Sought is a crystal among 12 films with (11-20) faces that contain carbon whose work function lies within 0.05 eV of 3.61 eV. Calculations use PBE in the unnamed plane-wave code, one candidate after another. The mean nearest-neighbour distance of each candidate is known from earlier calculations:

| candidate | crystal structure | film | mean nearest-neighbour distance (Å) |
|---|---|---|---|
| TiNbAlC(11-20) | P6_3mc | 4.6 Å | 2.230 |
| Si3PbC4(11-20) | P3m1 | 4.9 Å | 1.827 |
| TiWCN(11-20) | P3m1 | 7.3 Å | 2.074 |
| TiNbInC(11-20) | P-6m2 | 7.9 Å | 2.313 |
| TiTa2NbC4(11-20) | R3m | 7.9 Å | 2.128 |
| WSiC2(11-20) | P6_3mc | 4.7 Å | 1.881 |
| Ge2Sn3C(11-20) | P3m1 | 6.2 Å | 2.400 |
| ScNbC2(11-20) | R-3m | 6.4 Å | 2.091 |
| TiTaC2(11-20) | R-3m | 7.8 Å | 2.127 |
| HfTiCN(11-20) | R3m | 9.5 Å | 2.099 |
| TaNbCN(11-20) | R3m | 6.3 Å | 2.093 |
| WC(11-20) | wurtzite | 9.4 Å | 1.993 |

For films with (11-20) faces that contain carbon, earlier results suggest that a larger mean nearest-neighbour distance mostly comes with a smaller work function. The candidates are picked with this in mind.

Candidate one, TiNbAlC(11-20), has a work function of 3.72 eV. To bring the value down, TiNbInC(11-20) is taken next, since its mean nearest-neighbour distance is larger (2.313 Å). The result is 3.59 eV. The search therefore ends here, after two runs, with the crystal that reaches 3.61 eV.